Calculations with PBE in CP2K 2026.2 are used to find the biaxial strain in the (001) plane that brings the mean nearest-neighbour distance of SiGe2 (C2/m) to 2.4204 Å, within 0.0008 Å. Calculations are available only at the following settings: -0.5, 0, +0.5 and +1 %.

The first run, at -0.5 %, gives 2.4040 Å.

It is known that stretching a crystal usually moves its atoms apart. As the value is too low, the search moves to +0.5 % and obtains 2.4151 Å.

By a linear estimate, the target lies at about +0.98 %. The next run uses the nearest available setting, +1 %, and gives 2.4207 Å.

The target of 2.4204 Å is thus met within the tolerance, and the search stops here.